This search looks for the pressure at which the shortest interatomic distance of LiF (rock salt) equals 1.944 Å, to within 0.005 Å. All runs are done with PBEsol in the unnamed plane-wave code. Runs can only be done at -2, -1, 0, 0.3, 0.7, 1.5, 3, 7.5 and 10 GPa.

The first run, at 0 GPa, gives 2.004 Å. The current result is too high, and pressure usually brings the atoms closer together. The search therefore continues with 0.7 GPa, which gives 1.998 Å.

By a linear estimate from the last two runs, the target lies at about 7.00 GPa. The next run uses the nearest setting, 7.5 GPa, and gives 1.947 Å. This is within the tolerance, and the search ends after three runs.